This search varies the pressure for MoAsI (Pnma). The target is a lattice parameter b of 3.3541 Å, give or take 0.0040 Å. The calculations use LDA in CP2K 2026.2. Runs are possible only at 0, 2, 4 and 6 GPa.

We start at 0 GPa. The result is 3.4098 Å. The value so far is too high. We know that pressure usually shortens the lattice parameters. This points to 4 GPa as the next setting. It gives 3.3544 Å. This is within the tolerance of the target, 3.3541 Å. The search ends here, after two runs.